Take 10 crystals of four elements. We look for an elastic constant C33 of 330.73 GPa, with a tolerance of 10.00 GPa. We calculate one crystal after another with MACE-MPA-0+D3(BJ) in MACE. First, the known values. Earlier calculations give each candidate's formation energy, as listed here.

| candidate | structure | formation energy (eV/atom) |
|---|---|---|
| Mg2SiGeO6 | R3 | −2.6804 |
| LaSc2GaO6 | R3 | −3.2949 |
| Mg3Zn4CdO8 | P3m1 | −1.9883 |
| ScTaSi2O8 | I-4m2 | −3.1624 |
| RbLiNb2O6 | R3 | −2.5812 |
| Cs2ScCoBr6 | P-3m1 | −1.6995 |
| LaYGeI2 | R3m | −1.4741 |
| WMoTe2S2 | P-6m2 | −0.5310 |
| Li2SnTeO6 | R3 | −1.8142 |
| MgZnCdS3 | P3m1 | −0.9960 |

Earlier results for crystals of four elements show a trend. Those with a higher formation energy mostly have a lower elastic constant C33. We use this to guide the choice.

1. Take ScTaSi2O8 first. It gives 465.78 GPa.
2. That is too high. So we want a crystal whose formation energy is higher. We take RbLiNb2O6, with a formation energy of −2.5812 eV/atom. It gives 17.75 GPa.
3. A linear estimate from the last two points says the formation energy should be about −2.9872 eV/atom. The closest remaining candidate is Mg2SiGeO6, with −2.6804 eV/atom. Its result is 332.93 GPa.

That result falls inside the tolerance. The search ends here with this crystal, after three runs.